Using LDA in SIESTA 5.4.2, we look for the pressure that brings the lattice parameter a of Li2TaNbO6 (R3) to 5.0530 Å, within 0.0040 Å. The answer has to come from a fixed set of settings, because runs are possible only at 0, 1.5, 3, 4.5 and 6 GPa.

A first calculation at 6 GPa gives 5.0147 Å. The value so far is too low. Since pressure usually shortens the lattice parameters, we move to 4.5 GPa, which gives 5.0330 Å. A straight line through the last two runs reaches the target at about 2.9 GPa. The nearest available setting is 3 GPa, which gives 5.0522 Å. We are now within the tolerance, so no further run is needed. The search takes three runs in total.